## Screening crystals of space group Fmmm that contain silicon for a given shear modulus

Among 10 crystals of space group Fmmm that contain silicon, the search looks for a shear modulus of 158.80 GPa, allowing 4.00 GPa. Each candidate is calculated separately with PET-OMAD-S in UPET 0.3.1.

Earlier calculations give the formation energy of each candidate:

\begin{tabular}{lr}
\hline
candidate & formation energy (eV/atom) \\
\hline
Pt6Si2Ge & -0.624 \\
TaNbSi & -0.605 \\
VW2Si6 & -0.482 \\
TaMoSi & -0.484 \\
HfMoSi & -0.556 \\
NbW2Mo2Si10 & -0.530 \\
ZrMoSi & -0.582 \\
W2MoSi6 & -0.497 \\
TiMoSi & -0.612 \\
Zr3TaSi2Ge2 & -0.519 \\
\hline
\end{tabular}

Among crystals of space group Fmmm that contain silicon, a higher formation energy has mostly gone with a higher shear modulus in earlier results. The search uses this as a guide. First, Pt6Si2Ge is calculated. Result: 49.25 GPa. Since the value is below the target, the search moves to a higher formation energy. TaMoSi, at −0.484 eV/atom, yields 104.95 GPa. This is too low, so the next candidate has a higher formation energy: VW2Si6, with −0.482 eV/atom. It gives 159.01 GPa. This crystal is the one sought, and the search stops after three runs.